We seek the biaxial strain in the (0001) plane that brings the minimum direct gap of BN (wurtzite) to 9.718 eV, within 0.020 eV, using mBJ calculations in VASP. All structures were first relaxed with PBE. Given: calculations can be carried out at -0.75, 0, +0.75 and +1.5 % and at no intermediate or further setting.

At 0 %, the first run gives 9.603 eV. The result falls short of the target. To find the direction, a second run is made at +0.75 %, giving 9.470 eV. A straight line through the last two runs reaches the target at about −0.65 %. The nearest available setting is −0.75 %, which gives 9.725 eV. This is close enough to the target, and the search ends here after three runs.